I looked for a crystal among 16 crystals of space group Pm-3m with a Young's modulus of 126 GPa, give or take 10 GPa. Each candidate was calculated in turn with optB88-vdW in CP2K 2026.2.

The mean nearest-neighbour distance of each candidate is already known from earlier calculations, and I list it in the table below.

| candidate | mean nearest-neighbour distance (Å) |
|---|---|
| YB6 | 1.8213 |
| CsRb3H4 | 3.0392 |
| Rb4I3Br | 3.6225 |
| Cd4Te3S | 3.0138 |
| Ti3AuC | 2.2607 |
| SrB6 | 1.8919 |
| La4PTe3 | 3.2053 |
| BaB6 | 1.9546 |
| SnPb3Te4 | 3.2983 |
| Na4ClF3 | 2.5027 |
| Cd3PbSe4 | 2.9524 |
| CdPb3Se4 | 3.0867 |
| Cs3RbH4 | 3.1338 |
| Rb4IBr3 | 3.5108 |
| LaSc3As4 | 2.8624 |
| LaB6 | 1.8609 |

For crystals of space group Pm-3m, earlier results point to a pattern: a larger mean nearest-neighbour distance usually comes with a lower Young's modulus. That is what I went by here.

1. First candidate: CdPb3Se4, with 64 GPa.
2. That is too low, so next is a crystal with a smaller mean nearest-neighbour distance: LaSc3As4, with 2.8624 Å. It gives 122 GPa.

This crystal fits the target within the tolerance, and I stopped the search after two runs.